Dependence of the density of ZnHgSeS (P3m1) on pressure

This section finds the pressure giving ZnHgSeS (P3m1) a density of 6.309 g/cm³, within 0.008 g/cm³, using PBE calculations in VASP. Calculations are available only at 0, 0.5, 1 and 1.5 GPa.

A first calculation at 0 GPa gives 6.199 g/cm³.
Value so far: too low. Physically, pressure raises the density. The search therefore moves to 1 GPa, with the result 6.314 g/cm³.
This is within the tolerance, and the search ends.